The question addressed is at which biaxial strain in the (001) plane the strain normal to the plane of MgZnO2 (P-4m2) comes to 0.9 %, within 0.2 %. It is answered with PET-OMat-S calculations in UPET 0.3.1. Runs are possible only at the following settings: -1.5, -0.75, +0.75 and +1.5 %.

A value of 2.1 % results from the initial run at -1.5 %.

Because a crystal that is stretched in a plane usually gets thinner across it, and the value so far is too high, the search was moved to -0.75 %. A value of 1.0 % was found. The target of 0.9 % is thereby met within the tolerance. No further runs are needed.